## The pressure that gives Cu2NF (P-4m2) a chosen density

At which pressure does the density of Cu2NF (P-4m2) reach 6.139 g/cm³? A deviation of 0.040 g/cm³ is allowed. The runs use revPBE+D3 in GPAW. The settings at which a calculation may be performed are restricted to 0, 5, 10 and 15 GPa.

A first calculation at 5 GPa gives 5.930 g/cm³.

So far the result was too low. It is known that pressure raises the density. That pointed to 10 GPa as the next setting. The run gave 6.164 g/cm³.

This is within the tolerance. The search ends here.

For exactly 6.139 g/cm³, interpolation between the runs gives about 9.47 GPa.